Among 11 crystals of three elements, we look for a formation energy of -0.523 eV/atom, within 0.070 eV/atom, by computing one candidate at a time with optB88-vdW in SIESTA. The following table collects the mean nearest-neighbour distance of each candidate as obtained in earlier calculations.

| candidate | structure | mean nearest-neighbour distance (Å) |
|---|---|---|
| FeClO | Pmmn | 2.08 |
| AlSbO4 | P6_3mc | 1.78 |
| ScRhS | half-Heusler | 2.58 |
| ScInN2 | P4/mmm | 2.31 |
| In5Sb4As | R3m | 2.82 |
| Y3Zn2Tl | P-3m1 | 3.07 |
| Y4PTe3 | Pm-3m | 3.03 |
| Zr2TiO6 | C222 | 1.88 |
| SiGeO4 | P-3m1 | 1.67 |
| Co2NiCu | P4/mmm | 2.46 |
| Na2AuSb | Cmcm | 2.93 |

The choice follows a trend from earlier results: among crystals of three elements, a larger mean nearest-neighbour distance mostly comes with a higher formation energy. Our first calculation, for ScRhS, gives -1.198 eV/atom. The value falls short of the target. We therefore choose Na2AuSb, whose mean nearest-neighbour distance is larger at 2.93 Å, and obtain -0.476 eV/atom. This makes it the crystal sought, and the search stops here.